The task: find, among 12 crystals that contain scandium, one with a Debye temperature of 667 K, to within 20 K. Each candidate is calculated separately with PET-OMat-S in UPET 0.3.1.

The mean atomic mass is already known for each candidate. The table lists it.

```
candidate	structure	mean atomic mass (u)
LuSc3Os8	P3m1	152.6
ScInNi2	Heusler	69.3
Li2Sc2Sn	P4/mbm	44.5
Sc2Al2InN5	R3m	32.9
Y3Sc3FeSbP	Pm	67.8
ScAl2GaN4	Cm	28.1
Sc2ZrN3	Immm	37.2
ScNbNi2	Pm	63.8
ScTlAg2S4	I-4	74.2
ScS	rock salt	38.5
Sc4GaInN6	Cm	37.4
LaScO3	P-6m2	46.4
```

In crystals that contain scandium, mean atomic mass and Debye temperature mostly move in opposite directions: a higher mean atomic mass goes with a lower Debye temperature. Earlier results show this, and we use it here. For LuSc3Os8, the first candidate, the Debye temperature is 266 K. Too low. We move to a lower mean atomic mass and pick ScTlAg2S4, whose mean atomic mass is 74.2 u. This gives 161 K. ScTlAg2S4 breaks the rule of thumb. Its result moved away from the target. Clearly mean atomic mass is not the only factor. We go on. Since the result is too low, we choose a crystal with a lower mean atomic mass. This is ScAl2GaN4, at 28.1 u. Its result is 658 K. That matches the target. The search stops here.